Below, 16 crystals that contain molybdenum are examined one at a time until one has a formation energy within 0.03 eV/atom of -1.02 eV/atom. Each formation energy is calculated with rev-vdW-DF2 in VASP.

We already have the mean nearest-neighbour distance of every candidate from earlier calculations. These values are:

\begin{tabular}{lr}
\hline
candidate & mean nearest-neighbour distance (Å) \\
\hline
WMo3Te3Se3S2 (Pm) & 2.54 \\
WMo3Te4Se4 (Pm) & 2.61 \\
VMoCl4 (P2/m) & 2.45 \\
Mo2Sn3S10 (C2/m) & 2.50 \\
ReMo3Se3S5 (Pm) & 2.43 \\
PdMoSe4 (P2/m) & 2.53 \\
MoSn3Te2Se6 (Pm) & 2.70 \\
ZrMoTe2S2 (P-6m2) & 2.70 \\
W3MoTeSe2S5 (Pm) & 2.46 \\
TaMoTe4 (P-6m2) & 2.77 \\
Nb2Mo2SeS7 (P3m1) & 2.45 \\
Mo3Ge (Pm-3n) & 2.54 \\
WMo3S8 (P-6m2) & 2.41 \\
VMo3Te7S (P3m1) & 2.67 \\
NbMo3Te8 (P-6m2) & 2.75 \\
VWMo2S8 (Pmm2) & 2.39 \\
\hline
\end{tabular}

The choice is guided by what earlier results show for crystals that contain molybdenum: where the mean nearest-neighbour distance is larger, the formation energy is mostly higher as well. Starting with Mo2Sn3S10, we obtain -0.61 eV/atom. The result lies above the target, so the search moves to a smaller mean nearest-neighbour distance. VWMo2S8, at 2.39 Å, gives -1.02 eV/atom. The search therefore ends with this crystal.